**Search over share of S replaced by Se for a target density in GeSnS2 (P2_1/c)**

The aim is to determine the share of S replaced by Se for which GeSnS2 (P2_1/c) attains a density of 5.575 g/cm³, within a tolerance of 0.050 g/cm³. The calculations are carried out in VASP 6.6.1 with r2SCAN+rVV10. Calculations are available only at the following settings: 0, 12.5, 50, 87.5 and 100 %.

A first calculation at 12.5 % returns 4.783 g/cm³. As the result falls short of the target and the direction of change is not yet known, a further run follows at 0 %, giving 4.644 g/cm³.

Linear estimation from the two latest results suggests a setting of about 84 %. The nearest one available, 87.5 %, returns 5.564 g/cm³. With this result inside the tolerance, the search is complete after three runs.